Goal: among 10 films with (110) faces, find one with an electron affinity of 3.7 eV (tolerance 0.1 eV). Each candidate is calculated separately in GPAW at the PBE level. Listed here: band gap for every candidate, taken from earlier calculations.

```json
[
  {"candidate": "K6BrCl5(110)", "crystal structure": "P2/m", "film": "11.8 Å", "band gap (eV)": 3.3},
  {"candidate": "Na2Te(110)", "crystal structure": "antifluorite", "film": "12.9 Å", "band gap (eV)": 2.0},
  {"candidate": "BaTe(110)", "crystal structure": "rock salt", "film": "5.0 Å", "band gap (eV)": 2.4},
  {"candidate": "In2AsP(110)", "crystal structure": "I-42d", "film": "12.9 Å", "band gap (eV)": 0.7},
  {"candidate": "K3Na2Cl5(110)", "crystal structure": "–", "film": "11 Å, Na at the surface", "band gap (eV)": 3.9},
  {"candidate": "ZnSe(110)", "crystal structure": "zinc blende", "film": "8.1 Å", "band gap (eV)": 1.9},
  {"candidate": "Ge(110)", "crystal structure": "diamond", "film": "8.1 Å, H-capped", "band gap (eV)": 0.8},
  {"candidate": "GaAs(110)", "crystal structure": "zinc blende", "film": "14.2 Å", "band gap (eV)": 0.8},
  {"candidate": "MgSiN2(110)", "crystal structure": "I-42d", "film": "6.5 Å", "band gap (eV)": 2.3},
  {"candidate": "Ga5Bi2Sb3(110)", "crystal structure": "–", "film": "11 Å, Bi at the surface", "band gap (eV)": 0.3}
]
```

Guide for the choice: in earlier results for films with (110) faces, a larger band gap mostly comes with a smaller electron affinity.

1. For MgSiN2(110), taken first, the electron affinity is 2.9 eV.
2. To bring the value up, Ge(110) is chosen (band gap 0.8 eV, smaller). Result: 3.7 eV.

This is the crystal that was looked for, so the search stops here.